**Finding the biaxial strain in the (0001) plane that gives Sc4AlN5 (R-3m) the wanted density**

The question is at which biaxial strain in the (0001) plane the density of Sc4AlN5 (R-3m) reaches 4.16 g/cm³, within 0.01 g/cm³. We answer it with PBE calculations in the unnamed code. Runs exist for -1, 0, +1 and +2 %. Those are the only settings we can pick from.

We start at 0 % and get 4.22 g/cm³.
The current value is too high. It is known that stretching a crystal usually lowers its density. Following that, the next setting is +2 %, with a result of 4.09 g/cm³.
A linear estimate from the last two points puts the target near +0.9 %. So we go to +1 %, the closest available setting, and get 4.16 g/cm³.
Since this is within the tolerance of the target value, there is no need for another run.

To keep track, the table below lists every run so far in the order it was carried out.

| strain (%) | density (g/cm³) |
|---|---|
| 0 | 4.22 |
| 2 | 4.09 |
| 1 | 4.16 |